Which of 12 crystals of space group Pm-3m had a Debye temperature of 136 K, within 10 K? To find out, we calculated the Debye temperature of one candidate at a time, using PET-OMat-S in UPET.

Before starting, we collected the mean nearest-neighbour distance of every candidate from earlier calculations, as shown in the following table.

| candidate | mean nearest-neighbour distance (Å) |
|---|---|
| SrEu3O4 | 2.5571 |
| Zr3HfN4 | 2.2901 |
| CdCu3O4 | 2.2111 |
| Ni3AgC | 2.0698 |
| Hg3PbTe4 | 3.1372 |
| La4Se3S | 3.0259 |
| ZrHf3N4 | 2.2745 |
| Hf3InN4 | 2.2945 |
| Fe14CoPd | 2.4611 |
| Sc3MnS4 | 2.6018 |
| K3SeF | 2.8017 |
| CdNi3N | 2.0854 |

We used a trend seen in earlier results for crystals of space group Pm-3m: those with a larger mean nearest-neighbour distance mostly had a lower Debye temperature. This guided which candidate we picked.

Our first calculation was for CdCu3O4, which gave 278 K.

This was too high, so next we chose a crystal with a larger mean nearest-neighbour distance: Sc3MnS4, whose mean nearest-neighbour distance is 2.6018 Å. It gave 427 K.

Here the rule of thumb failed: the result for Sc3MnS4 was further from the target than before. Other things besides the mean nearest-neighbour distance played a part, so we went on. Since the value was too high, the next candidate needed a larger mean nearest-neighbour distance. We took Hg3PbTe4 (3.1372 Å), which gave 135 K.

This crystal met the target of 136 K within the tolerance, so we stopped.